### A search over the strain along [010] under uniaxial stress for a target volume per atom in NiPtGe2 (Pmc2_1)

The aim is a volume per atom of 14.98 Å³ for NiPtGe2 (Pmc2_1), within 0.01 Å³, by changing the strain along [010] under uniaxial stress. Each setting was calculated with PBEsol, using CP2K 2026.2. Since the calculations can only be done at -2.4, -1.2, 0, +1.2 and +2.4 %, the question really comes down to which of these settings gets closest.

A first run at 0 % gives 15.04 Å³. The current result is too high, and stretching a crystal usually gives it more volume. Putting those two together, the next setting to try was -2.4 %. It gave 14.92 Å³. Drawing a straight line through the last two results puts the target at roughly -1.2 %. The closest setting I could use is -1.2 %, and it gives 14.98 Å³. That is within the tolerance, so the search stops here.

If it helps, this table lists each run from the first to the last.

| strain (%) | volume per atom (Å³) |
|---|---|
| 0 | 15.04 |
| -2.4 | 14.92 |
| -1.2 | 14.98 |